# Searching films with (001) faces that contain sulfur for a target ionisation energy

Using PBE in VASP, we calculate the ionisation energy of 13 films with (001) faces that contain sulfur one at a time until one lies within 0.100 eV of 4.436 eV.

Previous calculations provide the mean nearest-neighbour distance of each candidate. The table lists them.

```
candidate	crystal structure	film	mean nearest-neighbour distance (Å)
Mg3Si3S2O7(001)	–	7 Å, S at the surface	1.88
Ag2SO4(001)	Fddd	12.3 Å	1.72
Zr5S2O8(001)	–	14 Å, S at the surface	2.13
TiS2(001)	Fd-3m	9.8 Å	2.34
SnS2(001)	Fd-3m	10.5 Å	2.55
KSbS2(001)	C2/c	11.9 Å	2.63
Ti3S2O4(001)	–	7 Å, S at the surface	2.03
MgS(001)	rock salt	15.7 Å	2.58
Na4SnS4(001)	P-42_1c	7.0 Å	2.59
PbS(001)	rock salt	17.7 Å	2.80
Zr3Ti3S4O8(001)	–	8 Å, S at the surface	2.05
Hf5S2O8(001)	–	13 Å, S at the surface	2.12
BaS(001)	rock salt	16.1 Å	3.16
```

The search is guided by earlier results for films with (001) faces that contain sulfur: where the mean nearest-neighbour distance is larger, the ionisation energy is mostly lower.

For KSbS2(001), the first candidate, the calculation gives 4.781 eV. Since the value is above the target, the next choice is PbS(001), whose mean nearest-neighbour distance is larger at 2.80 Å. The result is 4.466 eV. The result matches the target of 4.436 eV, so this is the crystal sought. The search ends after two runs.